To find the pressure that brings the lattice parameter c of Ta2C (CdI2 type) to 4.8737 Å (tolerance 0.0020 Å), we ran a series of PBEsol calculations in VASP 6.6.1. Only the settings 0, 3, 6 and 9 GPa are accessible in the present set of runs.

Starting from 0 GPa, we obtain 4.9226 Å. At this stage the result was too high. It is known that pressure usually shortens the lattice parameters, so 6 GPa was chosen next, giving 4.8891 Å. At 9 GPa, the setting closest to the linear estimate of 8.8 GPa, the result is 4.8737 Å. The result agrees with the target of 4.8737 Å within the tolerance, so the search stopped here.